### Which biaxial strain in the (111) plane gives BaSnO3 (cubic perovskite) the wanted minimum direct gap

For BaSnO3 (cubic perovskite), the biaxial strain in the (111) plane giving a minimum direct gap of 1.34 eV within 0.02 eV is sought by calculation (PBEsol, Elk). Geometries come from an earlier relaxation with HSE06. Runs can be set up at -3, -2, -1 and 0 %. Intermediate settings are not possible.

At −3 % the first run gives 1.65 eV. The starting setting was the end of the available range, and its value was too high. The search can move in one direction only. Next: −1 %, giving 1.45 eV. The last two runs, joined by a straight line, put the target near +0.1 %. At 0 %, the nearest setting, the result is 1.33 eV. The target was 1.34 eV, and this result is within tolerance. Done.